Which share of Mg replaced by Zn gives Mg4Te2SeS (Pm) a density of 3.7 g/cm³? A result within 0.1 g/cm³ counts as a hit. Runs are made with PET-OMat-S in UPET. Settings in between cannot be run. The allowed settings are 0, 25, 50, 75 and 100 %.

A first run at 75 % gives 4.6 g/cm³.

Too high so far. A single run cannot show the direction. We therefore try 50 %, which gives 4.1 g/cm³.

A linear estimate from the last two runs points to about 30 %. We take the nearest setting, 25 %. The result is 3.7 g/cm³.

The tolerance is met. The search took three runs in total.